The aim is to find, among 15 crystals of space group C2, one with a band gap of 0.5 eV, within 0.1 eV. Candidates are calculated one by one with PBE in VASP.

Earlier calculations give the mean nearest-neighbour distance of each candidate:

| candidate | mean nearest-neighbour distance (Å) |
|---|---|
| Al6SbAs2P3 | 2.44 |
| Al3As2PO12 | 1.67 |
| CaMgHN | 2.20 |
| Ti2Ta3NbC6 | 2.20 |
| Al2In2SbAs2P | 2.51 |
| Lu2Y2SO5 | 2.24 |
| Li4NbSbO6 | 2.06 |
| RbNaBi2O4 | 2.23 |
| In2HgAs2Br2 | 2.63 |
| In2CdTe2Se2 | 2.71 |
| Au6TeSCl2 | 2.56 |
| In2SeS2 | 2.62 |
| BiSbS3 | 2.54 |
| Na4SiCO6 | 1.74 |
| CdHg5Te6 | 2.75 |

The choice draws on earlier results for crystals of space group C2: there, a larger mean nearest-neighbour distance usually comes with a smaller band gap.

The search starts with RbNaBi2O4, which gives 2.1 eV.

Since the result lies above the target, In2HgAs2Br2 comes next, with a larger mean nearest-neighbour distance of 2.63 Å. Its value is 1.3 eV.

The value exceeds the target, which points to a larger mean nearest-neighbour distance. CdHg5Te6, with 2.75 Å, gives 0.6 eV.

This crystal fits the target, and no further candidates are needed.